## Setting the minimum direct gap of CaZn2As2 (P-3m1) through the pressure

For CaZn2As2 (P-3m1), the pressure is sought at which the minimum direct gap equals 0.55 eV within a tolerance of 0.01 eV. The calculations use PBEsol in VASP 6.6.1. At settings other than 0, 2, 4 and 6 GPa, no runs could be done.

The first run, at 0 GPa, gives 0.44 eV. At the outermost setting the first result falls short of the target. The remaining candidates all lie on one side of it, so 4 GPa follows, with the result 0.57 eV. The runs at 0 GPa and 4 GPa lie on either side of the target, and 2 GPa is chosen between them. The calculation gives 0.51 eV. No available setting meets the tolerance. The target of 0.55 eV lies between the results for the neighbouring settings 2 GPa and 4 GPa, of which 4 GPa comes closer, at 0.57 eV. A straight line through the two results reaches the target near 3.3 GPa.